### Finding the biaxial strain in the (001) plane that gives Sr2HfRuO6 (C2/m) a chosen density

Which biaxial strain in the (001) plane yields a density of 6.959 g/cm³ (within 0.020 g/cm³) for Sr2HfRuO6 (C2/m)? We answer with PBE calculations in VASP. Runs are possible at -2, -1, 0, +1 and +2 %, and at no other setting.

We start at -2 % and obtain 7.113 g/cm³. The current result is too high. We use the fact that stretching a crystal usually lowers its density and choose -1 % as the next setting. This run gives 7.036 g/cm³. The last two runs, joined by a straight line, reach the target near 0.0 %. The run at 0 %, the nearest setting, returns 6.959 g/cm³. With this run the target 6.959 g/cm³ is met within the tolerance. The search is complete after three runs.

Below, the runs appear in the order in which we perform them.

\begin{tabular}{lr}
\hline
strain (\%) & density (g/cm³) \\
\hline
-2 & 7.113 \\
-1 & 7.036 \\
0 & 6.959 \\
\hline
\end{tabular}